## Search over pressure for a prescribed minimum direct gap of KTi2BiO6 (P4/mmm)

To identify the pressure giving a minimum direct gap of 2.599 eV (tolerance 0.009 eV) for KTi2BiO6 (P4/mmm), we performed r2SCAN calculations in VASP at several settings. Runs are available at 0, 2.5, 5 and 10 GPa and at no other settings.

Starting at 5 GPa, we obtain 2.690 eV. Since the first value is above the target and its dependence on the setting is not yet known, a second run at 0 GPa was made. The result is 2.600 eV. With the target of 2.599 eV now matched within the tolerance, the search ends after two runs.